This section seeks the biaxial strain in the (001) plane at which Ti3MoSi4 (Pm) attains a volume per atom of 14.05 Å³, to within 0.03 Å³, using PBEsol as implemented in VASP. Calculations are available only at -4.5, -3, -1.5 and 0 %, so the answer can be given only in terms of these settings.

Starting at 0 %, the first run returns 14.29 Å³.

The value obtained so far is too high, and since stretching a crystal usually gives it more volume, the next run was placed at −3 %, which gave 13.89 Å³.

A linear estimate based on the last two runs puts the target near −1.8 %. Since the closest setting available is −1.5 %, the run is made there, with a result of 14.07 Å³.

This lies within the tolerance of the target, and the search therefore ends here.

For reference, the table that follows lists every run discussed so far, arranged in the sequence in which it was performed.

```
strain (%)  volume per atom (Å³)
0                          14.29
−3                         13.89
−1.5                       14.07
```